Goal: a minimum direct gap of 0.61 eV for GaInN2 (R-3m), within 0.01 eV, set by biaxial strain in the (0001) plane. All runs are PBEsol calculations in SIESTA 5.4.2. Permitted settings for the runs are -3.6, -2.4, -1.2 and 0 %. Intermediate values are not available.

The first run, at 0 %, gives 0.50 eV. The opening run at the end of the available range fell short of the target. With one side excluded, -1.2 % is tried next. It gives 0.56 eV.

A straight line through the last two runs reaches the target near -2.2 %. The nearest available setting, -2.4 %, gives 0.61 eV. That meets the target within the tolerance. The search stops here after three runs.

For reference, the runs described above are tabulated below in chronological order.

\begin{tabular}{lr}
\hline
strain (\%) & minimum direct gap (eV) \\
\hline
0 & 0.50 \\
-1.2 & 0.56 \\
-2.4 & 0.61 \\
\hline
\end{tabular}